Among 13 crystals that contain barium, the search looks for one with a mean nearest-neighbour distance of 1.87 Å, within 0.06 Å. Each candidate is calculated separately with PBEsol in Quantum ESPRESSO.

The table below gives the known mean atomic mass for every candidate.

| candidate | structure | mean atomic mass (u) |
|---|---|---|
| BaSiF6 | R-3m | 34.9 |
| Ba6SiGeO10 | I-42m | 60.3 |
| BaCSNCl | P2_1/m | 46.2 |
| BaZn2As2 | I4/mmm | 83.6 |
| Ba2TeS | R-3m | 108.6 |
| BaSr2Nb3O9 | P4/mmm | 49.0 |
| Ba3Te2Se | P3m1 | 124.4 |
| Ba3PN | Pm-3m | 91.4 |
| BaBi3 | Cu3Au type | 191.1 |
| BaMgZrTiO6 | F-43m | 39.7 |
| Ba2SrTi3O9 | Pm | 43.3 |
| BaSrTi2O6 | Amm2 | 41.7 |
| Ba2MnWO6 | Fm-3m | 60.9 |

Earlier results for crystals that contain barium show that those with a higher mean atomic mass mostly have a larger mean nearest-neighbour distance. The search uses this to choose the next candidate.

The search starts with Ba2SrTi3O9, which gives 2.06 Å. To lower the result, the search moves to a lower mean atomic mass, choosing BaSiF6 (34.9 u). Its result is 1.84 Å. This crystal meets the target of 1.87 Å, found after two runs.